Screening films that contain sulfur for a target electron affinity

The question is which of 11 films that contain sulfur has an electron affinity of 4.51 eV, within 0.05 eV. The electron affinity is calculated with PW91 in PySCF 2.15.1, one candidate after the other. The structures used here come from an earlier relaxation with PBEsol.

Below is the band gap for each candidate. These values come from earlier calculations.

| candidate | crystal structure | film | band gap (eV) |
|---|---|---|---|
| Hg2SeS(11-20) | P3m1 | 8.5 Å | 0.982 |
| PbS(001) | rock salt | 17.7 Å | 0.992 |
| In2TeS(100) | Pmn2_1 | 8.4 Å | 0.773 |
| AlAgS2(110) | I-42d | 8.0 Å | 2.100 |
| CdS(110) | zinc blende | 6.2 Å | 1.852 |
| Ba3Pb2S5(110) | – | 11 Å, Pb at the surface | 0.585 |
| HgS(110) | zinc blende | 10.4 Å | 0.615 |
| SnS(110) | rock salt | 12.2 Å | 0.589 |
| Cd2SeS(110) | – | 9 Å, S at the surface | 1.463 |
| CdHgTeS(11-20) | R3m | 8.7 Å | 1.045 |
| BaS(110) | – | 11 Å, Ba at the surface | 1.640 |

Earlier results for films that contain sulfur show that those with a larger band gap mostly have a smaller electron affinity. This guides the choice. First candidate: HgS(110). Result: 4.81 eV. Too high. We pick a candidate with a larger band gap, Hg2SeS(11-20) (0.982 eV). The result is 4.51 eV. This crystal is the match. The search took two runs.